Runs with HSE06 in Quantum ESPRESSO are used to determine the pressure at which BN (Fmm2) has a band gap of 4.317 eV, within 0.020 eV. All structures used here had previously been relaxed with rev-vdW-DF2. Calculations are available only at 0, 1, 2, 3 and 4 GPa.

A first run at 0 GPa yields 4.601 eV. A value above the target from the first run, taken at an end of the range, leaves only one direction open. Next in that direction is 2 GPa, with a result of 4.319 eV. The result is within the tolerance, and no further runs are needed.